The target is a maximum zone-centre phonon frequency without LO shift of 211.65 cm⁻¹ with a tolerance of 30.00 cm⁻¹, among 9 crystals that contain hafnium. Calculations use PET-OMat-S in UPET, one candidate at a time.

The following table gives the mean atomic mass, already known, for each candidate.

| candidate | structure | mean atomic mass (u) |
|---|---|---|
| Hf2CoCuGe2 | R3m | 104.1 |
| ScHfSn | P4/nmm | 114.1 |
| HfNiSiGe | Pm | 84.5 |
| Zr5HfN6 | P2/m | 59.9 |
| Hf4Tl3 | P6/mmm | 189.6 |
| HfSi5C6 | P3m1 | 32.6 |
| Ca2HfPtO6 | C2/m | 55.0 |
| HfCoPtSi2 | Cmme | 97.7 |
| Hf4Ti2SiGeO16 | P-4m2 | 48.6 |

Earlier results for crystals that contain hafnium show that those with a higher mean atomic mass mostly have a lower maximum zone-centre phonon frequency without LO shift. This guides the choice. The first candidate is Zr5HfN6, with a maximum zone-centre phonon frequency without LO shift of 494.66 cm⁻¹. Since the value exceeds the target, we pick Hf2CoCuGe2, with a higher mean atomic mass of 104.1 u. Its result is 246.39 cm⁻¹. A straight line through the last two results puts the target at a mean atomic mass of about 110.3 u. Of the remaining candidates, ScHfSn comes nearest (114.1 u) and gives 199.56 cm⁻¹. This crystal is the one that was looked for, so the search ends after three runs.